Out of 10 crystals that contain germanium, which one comes to a formation energy of −0.89 eV/atom, within 0.10 eV/atom? We check the candidates one after another with PBEsol in VASP 6.6.1. The table below collects the volume per atom of each candidate, taken from earlier calculations.

```
candidate,structure,volume per atom (Å³)
MgAg2GeTe4,I-4,31.031
Si3Ge2C,I-4m2,16.961
SiGeO4,I-4,15.466
Mg3In2GeO8,Cm,11.736
Hf2SiGeO8,I-4,9.901
W5Ge3,I4/mcm,15.000
Si4Ge5Sn3,P3m1,24.497
Al3Pd2Pt2Ge,P1,14.517
Si3Ge3Sn4,R3m,26.357
GePb3C2,Cm,22.222
```

Previous results give us a rule of thumb for crystals that contain germanium. When their volume per atom is larger, their formation energy is mostly higher too, and this guides the choice.

Si3Ge2C goes first, and its formation energy comes out at 0.27 eV/atom. The value lies above the target. A crystal with a smaller volume per atom should help, so Mg3In2GeO8 (11.736 Å³) is next, giving −2.18 eV/atom. On a straight line through the last two results, the target falls at a volume per atom of about 14.487 Å³. So we try Al3Pd2Pt2Ge, the closest one left at 14.517 Å³, and get −0.85 eV/atom. With this result, the search is over: this is the crystal we wanted, found after three runs.